Calculations with SevenNet-l3i5 in SevenNet are used to determine the biaxial strain in the (010) plane at which Y2SiGeO7 (Cm) attains a volume per atom of 13.85 Å³, to within 0.01 Å³. Runs are possible at no settings other than -1, -0.5, 0, +0.5 and +1 %, so the question can be answered only to within the spacing of this set.

At 0 %, the starting point, the result is 13.98 Å³. It is known that stretching a crystal usually gives it more volume. With the current value too high, this fixes the side on which the search must continue, and the run with −0.5 % returned 13.92 Å³. On a linear estimate based on the last two runs the target lies at roughly −1.08 %. Of the settings available, −1 % comes closest, and there the result is 13.85 Å³. With this value inside the tolerance, the search comes to an end.